### Setting the minimum direct gap of Li2Si2O5 (Ccc2) by adjusting the biaxial strain in the (001) plane

At which biaxial strain in the (001) plane does the minimum direct gap of Li2Si2O5 (Ccc2) reach 5.21 eV, within 0.01 eV? Calculations with PBEsol in VASP answer this. Runs are possible at 0, +1, +2 and +3 % and at no other setting.

Starting at 0 %, we obtain 5.28 eV.

Next comes +1 %, which gives 5.25 eV. It is chosen because the first run, made at the extreme setting, gave a value that was too high, so only settings on the opposite side are left to try.

The linear estimate from the last two runs is about +2.3 %. The closest setting we can use is +2 %, and there the result is 5.20 eV.

That result is close enough to 5.21 eV, and the search stops after three runs.